Among 14 crystals of space group I-42d, we look for a minimum direct gap of 1.2 eV, allowing a tolerance of 0.2 eV. The minimum direct gap is computed with mBJ in VASP 6.6.1, one candidate at a time. Prior to these calculations, the structures were relaxed with r2SCAN. As a guide, the known values of the mean atomic mass are listed below for each candidate.

\begin{tabular}{lr}
\hline
candidate & mean atomic mass (u) \\
\hline
LiAlTe2 & 72.3 \\
ZnBeSe2 & 58.1 \\
Zn2SiO4 & 31.8 \\
ZnBeS2 & 34.6 \\
CdSnP2 & 73.3 \\
LiAlSe2 & 48.0 \\
CuBSe2 & 58.1 \\
GaAgSe2 & 83.9 \\
InCuSe2 & 84.1 \\
CdGeAs2 & 83.7 \\
ZnBeO2 & 26.6 \\
MgZnO2 & 30.4 \\
ZnSnO2 & 54.0 \\
LiAlO2 & 16.5 \\
\hline
\end{tabular}

The choice of the next candidate follows a tendency seen in earlier results for crystals of space group I-42d, where a higher mean atomic mass mostly goes with a smaller minimum direct gap.

For LiAlTe2, the first candidate, the minimum direct gap comes out as 3.2 eV. With the result above the target, we continue with InCuSe2, whose mean atomic mass is higher at 84.1 u. It gives 0.4 eV. The last two results define a straight line that reaches the target at a mean atomic mass of about 80.7 u. The nearest candidate still available is CdGeAs2, with 83.7 u, and its result is 0.6 eV. Because this is too low, the search moves to CdSnP2, a crystal with a lower mean atomic mass of 73.3 u. Its result is 1.2 eV. With this result, the crystal sought has been found, after four runs in total.